**Screening crystals that contain sulfur by maximum atomic spin moment**

Which of 9 crystals that contain sulfur has a maximum atomic spin moment of 6.75 μB, within 0.20 μB? We calculate the maximum atomic spin moment candidate by candidate with PBE+U in VASP 6.6.1. We take the volume per atom of each candidate from earlier calculations and collect it in the table below.

| candidate | structure | volume per atom (Å³) |
|---|---|---|
| FeSO3F | P2_1/c | 12.9 |
| NiSO3 | Pnma | 10.8 |
| Gd4S3Br6 | C2/c | 27.3 |
| NiSO3F | P2_1/c | 12.9 |
| Cr2S3O9 | P6_3/m | 14.0 |
| CaGd2S3O | Pnma | 21.4 |
| Mn3SO6 | R3 | 10.5 |
| MnCu2S3O9 | P-1 | 15.4 |
| Mn2CrSO7 | P2_1 | 14.5 |

For crystals that contain sulfur, earlier results link a larger volume per atom with a larger maximum atomic spin moment in most cases. The next choice relies on this.

The search opens with FeSO3F. Its maximum atomic spin moment is 4.34 μB. Since the result is too low, we go to a larger volume per atom: CaGd2S3O, at 21.4 Å³, gives 6.86 μB. The value meets the target of 6.75 μB within the tolerance, so this crystal is the one we want.